# Biaxial strain in the (100) plane as a route to a target maximum atomic spin moment in CoNiPt2 (Pmmm)

Calculations with PBEsol in VASP serve to find the biaxial strain in the (100) plane that brings the maximum atomic spin moment of CoNiPt2 (Pmmm) to 1.89 μB, to within 0.01 μB. Calculations are available only at -1.5, 0, +1.5 and +3 %, so the answer must be chosen from these settings.

A first calculation at +1.5 % yields 1.91 μB.

The value is above the target. As a single point gives no direction, the next run is at +3 %, which yields 1.94 μB.

The last two points, joined by a straight line, meet the target at roughly +0.5 %. The closest available setting is 0 %, with a result of 1.89 μB.

With this result inside the tolerance, the search stops.